### Finding the share of Sc replaced by In that gives MgSc6HfO12 (C2) a target density

For MgSc6HfO12 (C2), we search for the share of Sc replaced by In that gives a density of 5.6 g/cm³ within 0.1 g/cm³, using PBE in VASP. For this question, the data set offers runs at 0, 33.3, 50, 83.3 and 100 % and nowhere else.

The first run, at 0 %, gives 3.9 g/cm³.

A value that is too low at the outermost setting leaves only one direction open. The search therefore tries 33.3 % next and obtains 4.6 g/cm³.

From a linear estimate through the last two points, the target lies near 81 %. We take 83.3 %, the nearest setting, and get 5.6 g/cm³.

That matches the target of 5.6 g/cm³ within the tolerance, and the search ends after three runs.